Which of 12 crystals of space group I4/mmm that contain platinum has a mean nearest-neighbour distance of 2.7445 Å, within 0.0060 Å? To find out, I calculated the mean nearest-neighbour distance of the candidates one at a time with EAM in LAMMPS 22 Jul 2025.

Each candidate's mean atomic mass, known in advance, is given below:

```
candidate   mean atomic mass (u)
MgPd2Pt5                     152
Pd3Pt5                       162
NiPt2                        150
Ag2Pt                        137
Ag5AuPt6                     159
FePd4Pt3                     133
Fe3Pd4Pt                      99
Pt3W                         192
Co3Ni2Pt2                     98
Cu2AgPt                      108
Co2NiPt5                     144
FeCoNi4Pt6                   127
```

The search was guided by a trend seen in earlier results for crystals of space group I4/mmm that contain platinum, namely that a higher mean atomic mass mostly comes with a larger mean nearest-neighbour distance.

I began with Co3Ni2Pt2, whose mean nearest-neighbour distance came out as 2.5004 Å.

The result being too low, the next candidate was Pd3Pt5, which has a higher mean atomic mass (162 u). It gave 2.7529 Å.

The last two results, taken on a straight line, point to a mean atomic mass of about 160 u. With 159 u, Ag5AuPt6 comes nearest of the remaining candidates, and its result was 2.7525 Å.

That is too high, so I took a crystal with a lower mean atomic mass next: MgPd2Pt5, with a mean atomic mass of 152 u. It gave 2.7455 Å.

This result, 2.7455 Å for MgPd2Pt5, is within the tolerance, so the search ended after four runs.